**Search over biaxial strain in the (001) plane for a prescribed strain normal to the plane in TiNbAl2Co4 (P-4m2)**

Target: a strain normal to the plane of 1.073 % (tolerance 0.100 %) for TiNbAl2Co4 (P-4m2), adjusted through the biaxial strain in the (001) plane. Method: PET-OMat-S, UPET 0.3.1. The computed settings are restricted to -1, -0.5, +0.5 and +1 %.

The initial calculation at -0.5 % yields 0.506 %.

It is known that a crystal that is stretched in a plane usually gets thinner across it. As the value so far is too low, the next run used -1 % and yielded 1.013 %. With this result inside the tolerance, the search is complete. It required two runs.